Finding a target density among crystals of space group P1 that contain nitrogen

The search covers 12 crystals of space group P1 that contain nitrogen. Target: a density of 4.760 g/cm³, within 0.300 g/cm³. Each run is one MACE-MPA-0 calculation in MACE for one candidate.

Known in advance: the mean atomic mass of each candidate. Here it is:

```
candidate	mean atomic mass (u)
Al3Ga2InN6	34.94
ZrHf2Sn3N8	65.46
Al3GaIn2N6	38.70
Y4Sc2AlInN8	43.71
ZrHf2Ge3N8	55.58
Zn4Si2GeSnN8	38.82
MgZn3Si4N8	27.80
ZrHf2Si3N8	46.04
Ta4Nb2C2N	105.29
SiGe3Sn4N8	52.05
TiSi2GeN4O2	26.47
Ta5NbCN2	115.30
```

Earlier results for crystals of space group P1 that contain nitrogen show that a higher mean atomic mass mostly goes with a higher density. This guides the choice. First candidate: Ta5NbCN2. Result: 13.905 g/cm³. Above the target. Next candidate: Al3Ga2InN6, with a lower mean atomic mass of 34.94 u. Result: 4.926 g/cm³. This is the crystal we wanted. It took two runs.